Matching a target mean nearest-neighbour distance within a set of crystals that contain platinum

Among 15 crystals that contain platinum, the goal is a mean nearest-neighbour distance of 2.59 Å, within 0.03 Å. Candidates are calculated individually with r2SCAN using the unnamed code. Here is the mean atomic mass of every candidate, which is already available.

| candidate | mean atomic mass (u) |
|---|---|
| YScPt2Bi2 (P-4m2) | 157.0 |
| Pt8Si5Ge3 (Pm) | 119.9 |
| PtN2 (Pa-3) | 74.4 |
| SrGa2Pt3 (P6/mmm) | 135.4 |
| PtRhMo2 (Pmm2) | 122.5 |
| CdPt3 (Cu3Au type) | 174.4 |
| YInPt2Sb (P4/nmm) | 143.1 |
| PtIrMo6 (Pm-3) | 120.4 |
| Ni3PtSi3Ge (Pm) | 66.0 |
| AlPt (I4_1/amd) | 111.0 |
| Co3PtSi3Ge (Pm) | 66.1 |
| Na2PtO2 (Immm) | 54.6 |
| Pt3Ru3W2 (P-6m2) | 157.0 |
| LuPtSb (half-Heusler) | 163.9 |
| NbPt2 (I4/mmm) | 161.0 |

Among crystals that contain platinum, the earlier results show a trend: a higher mean atomic mass mostly comes with a larger mean nearest-neighbour distance. This tells us where to look.

Starting with CdPt3, the calculated mean nearest-neighbour distance is 2.83 Å. This is too high. Going to a lower mean atomic mass leads to YInPt2Sb, at 143.1 u, which gives 2.76 Å. A straight line through the last two results puts the target at a mean atomic mass of about 67.1 u. Of the remaining candidates, Co3PtSi3Ge is closest, at 66.1 u, and it gives 2.29 Å. From a straight line through the two most recent results, the target should sit at a mean atomic mass of about 115.2 u. The best match left is AlPt at 111.0 u, giving 2.61 Å. That is within tolerance, so this crystal is the answer to the search.